The task is to find the share of Si replaced by Sn that puts the lattice parameter c of TiSi3O8 (P3m1) at 9.324 Å, with a tolerance of 0.060 Å. We calculate with SevenNet-l3i5, using SevenNet 0.13.0. The available settings are 0, 33.3, 66.7 and 100 %. There are no runs at any other setting.

At 0 %, the result is 9.029 Å.

We started at one end of the settings and landed too low. So the search continues on the only side left, with 33.3 %, giving 9.314 Å.

That meets the target of 9.324 Å within the tolerance, which ends the search.